# Screening point defects in crystals that contain tungsten for a target change in volume per atom

To find a change in volume per atom of 1.46 % within 0.20 % among 11 point defects in crystals that contain tungsten, candidates are calculated one at a time with rev-vdW-DF2 in VASP.

Values of distance to the site's neighbours for all candidates, taken from earlier calculations, are as follows.

| candidate | crystal structure | defect | mean distance to neighbours (Å) |
|---|---|---|---|
| TaWTe4 | P-6m2 | V-doped, cell of 24 atoms | 2.750 |
| W4Te3Se2S3 | Pm | 12.5% Sb | 2.874 |
| WTeSe | P-6m2 | In-doped, cell of 24 atoms | 2.729 |
| WMoTe4 | P-6m2 | Cr-doped, cell of 24 atoms | 2.660 |
| WMoTeSe3 | P3m1 | Fe-doped, cell of 36 atoms | 2.451 |
| WMoTeS3 | P3m1 | Se-doped, cell of 24 atoms | 2.555 |
| W2Se3S | P3m1 | I-doped, cell of 24 atoms | 2.777 |
| W2SeS3 | P3m1 | I-doped, cell of 24 atoms | 2.804 |
| W4Te3Se5 | P3m1 | 20% P | 2.410 |
| TaWSe3S | P3m1 | Te-doped, cell of 24 atoms | 2.791 |
| NbWSe2S2 | P3m1 | Mo-doped, cell of 24 atoms | 2.496 |

For point defects in crystals that contain tungsten, earlier results indicate that the change in volume per atom is mostly larger where the distance to the site's neighbours is larger. This guides the choice.

Cr-doped WMoTe4 comes first and gives -0.68 %. A larger distance to the site's neighbours should raise the result, so W4Te3Se2S3 with 12.5% Sb (2.874 Å) is calculated next, giving 2.56 %. The straight line through the last two results reaches the target near a distance to the site's neighbours of 2.801 Å. The nearest candidate left is I-doped W2SeS3 (2.804 Å), with 1.58 %. It is thus the crystal sought, identified after three runs.